## Target elastic constant C11 in crystals that contain sodium

The task is to find, among 9 crystals that contain sodium, one with an elastic constant C11 of 90.71 GPa, within 9.00 GPa. Candidates are calculated one by one with SevenNet-0 in SevenNet.

Earlier calculations give the mean nearest-neighbour distance for each candidate. The values are listed below.

| candidate | structure | mean nearest-neighbour distance (Å) |
|---|---|---|
| Na2SeO | P31m | 2.161 |
| NaTi4BiO8 | R3m | 2.026 |
| NaNbWO6 | R3 | 1.957 |
| BaNaTi2O6 | P4/mmm | 2.147 |
| K5NaTe3 | P-62m | 3.308 |
| NaAg4P2 | R-3m | 2.673 |
| NaLaSn2O6 | P4/mmm | 2.197 |
| Na2Li2I2O | I4/mmm | 2.343 |
| NaAlTe2 | P3m1 | 2.689 |

For crystals that contain sodium, mean nearest-neighbour distance and elastic constant C11 mostly move in opposite directions in earlier results. A larger mean nearest-neighbour distance thus points to a lower elastic constant C11. This rule is limited to crystals that contain sodium. First comes NaNbWO6. The calculated elastic constant C11 is 140.06 GPa. Above target. We move to a larger mean nearest-neighbour distance and calculate NaLaSn2O6, at 2.197 Å. This gives 247.20 GPa. Contrary to the rule of thumb, NaLaSn2O6 moved the result away from the target. The mean nearest-neighbour distance does not account for everything. More candidates follow. Since the result is too high, the next choice is NaAlTe2, with a larger mean nearest-neighbour distance of 2.689 Å. The calculation gives 27.68 GPa. The last two results, joined by a straight line, suggest a mean nearest-neighbour distance of about 2.548 Å. Next is NaAg4P2, whose mean nearest-neighbour distance of 2.673 Å comes nearest. It gives 95.98 GPa. This crystal is the one we were looking for. The search ends after four runs.